This section looks for the strain along [11-20] under uniaxial stress at which TaSiC2 (P3m1) has a volume per atom of 11.891 Å³. A deviation of 0.020 Å³ is allowed. The calculations use LDA in VASP. The calculations can only be done at -4.5, -3, -1.5 and 0 %.

The first run, at 0 %, gives 11.980 Å³. So far the result is too high. Since stretching a crystal usually gives it more volume, the next setting should be -3 %. The run with -3 % gives 11.776 Å³. I drew a straight line through the last two results. It meets the target at about -1.3 %. The nearest setting is -1.5 %, which gives 11.881 Å³. This value is close enough to 11.891 Å³. No further runs are needed.